The biaxial strain in the (100) plane at which the volume per atom of CrWSi2Ge2 (Amm2) attains 13.061 Å³, within 0.040 Å³, was located by means of r2SCAN calculations in the unnamed code. Runs are available at -2, -1, 0, +1 and +2 % and at no other settings.

The search started at 0 %, where the value obtained was 13.531 Å³.

The current result was too high, and given that stretching a crystal usually gives it more volume, the appropriate next setting was -2 %. This run returned 13.087 Å³. With this value inside the tolerance, the search was concluded.